## Films that contain nitrogen: search for a prescribed ionisation energy

The aim is to identify which of 12 films that contain nitrogen has an ionisation energy of 5.53 eV, within 0.10 eV. The ionisation energy is calculated for one candidate at a time, using LDA in SIESTA.

The table below lists the previously calculated mean nearest-neighbour distance for each of the candidates.

```
candidate,crystal structure,film,mean nearest-neighbour distance (Å)
Al4PN3(11-20),P3m1,6.5 Å,1.8816
Sc5InN6(100),C2/m,6.8 Å,2.1915
InN(110),zinc blende,8.8 Å,2.1112
Sc2Ga3N5(110),–,"8 Å, Sc at the surface",2.0596
Al2Ga3N5(110),–,"8 Å, Al at the surface",1.9877
ZrSiN2F2(010),–,"7 Å, F at the surface",1.7453
Al2Ga4As3N3(11-20),–,"8 Å, N at the surface",1.9730
ScInN2(110),P4/mmm,4.6 Å,2.1694
Si3N4(0001),P6_3/m,5.8 Å,1.6593
ScN(11-20),P6_3/mmc,9.2 Å,2.0652
AlGaAsN(11-20),P3m1,3.5 Å,1.9512
ZnSnN2(11-20),R3m,5.1 Å,1.9544
```

For films that contain nitrogen, previous results indicate that the ionisation energy is mostly lower where the mean nearest-neighbour distance is larger. The next candidate is chosen on this basis.

The first candidate is Sc2Ga3N5(110), whose ionisation energy comes out as 3.14 eV. Being below the target, this result points to a crystal with a smaller mean nearest-neighbour distance. Si3N4(0001), whose mean nearest-neighbour distance is 1.6593 Å, gives 6.32 eV. A straight line through the last two results places the target at a mean nearest-neighbour distance of about 1.7587 Å. Of the remaining candidates, ZrSiN2F2(010) comes closest, at 1.7453 Å, and gives 6.07 eV. From the last two results, a linear estimate indicates a mean nearest-neighbour distance of approximately 1.9311 Å. The next candidate is therefore AlGaAsN(11-20) (1.9512 Å), with the result 5.47 eV. This is the crystal that was sought, and the search concludes here.